The formation energy should be −3.44 eV/atom, within 0.10 eV/atom. Candidates: 8 crystals of space group Amm2, calculated in turn with PBE in CP2K.

The candidates and their volumes per atom, as found in earlier calculations, are as follows.

```
candidate	volume per atom (Å³)
Zr3HfO8	11.41
KScHf2Se6	28.70
Ba2CaTi3O9	13.07
ZrTiNiSi3	15.26
RuWO5	13.09
Hg2TeSe	29.23
KScTi2O6	12.32
CaTi2SnO6	13.32
```

Among crystals of space group Amm2, a larger volume per atom has mostly gone with a higher formation energy in earlier results. The search uses this to pick candidates.

First candidate: CaTi2SnO6, formation energy −2.71 eV/atom. Too high. Zr3HfO8, whose volume per atom is 11.41 Å³, is smaller in volume per atom and gives −3.45 eV/atom. The result is close enough to −3.44 eV/atom, and the search ends with this crystal.